### Matching the band gap to a target across crystals that contain tellurium

Among 12 crystals that contain tellurium, which reaches a band gap of 0.295 eV to within 0.070 eV? GPAW 26.7.0 calculations with WC, one candidate at a time, will tell. Relaxation of the structures had been done earlier, with r2SCAN. The table gives the known mean atomic mass of every candidate.

```
candidate             mean atomic mass (u)
GeTe (rock salt)                       100
Ti3Ag2P6TeO24 (R3)                      29
Cd4Te3Se (Pmm2)                        114
Ge3TeSeS (P3m1)                         76
Be5HgTe6 (Cm)                           84
CdHgTeSe (Pm)                          130
ScGeSnSb3Te8 (Pm)                      116
AlGaCdTe2S2 (C2)                        75
Pb3TeSe2 (P2/m)                        151
Zn3TeSeS (P3m1)                         72
CaCu2GeTe4 (I-42m)                      94
Sn2Pb2TeSe3 (P4/mmm)                   127
```

Among crystals that contain tellurium, a higher mean atomic mass has mostly gone with a smaller band gap in earlier results, and the search uses this. Starting with Pb3TeSe2, the band gap comes out at 0.213 eV. Too low, so next comes a crystal with a lower mean atomic mass: CdHgTeSe, at 130 u. It gives 0.000 eV. CdHgTeSe breaks the rule of thumb: its result lies further from the target, so more than the mean atomic mass plays a part. Since that is too low, ScGeSnSb3Te8, with a lower mean atomic mass of 116 u, is next. Result: 0.000 eV. Below the target. Next is GeTe, whose mean atomic mass is lower at 100 u, with a result of 0.312 eV. This is the crystal that was looked for. Total: four runs.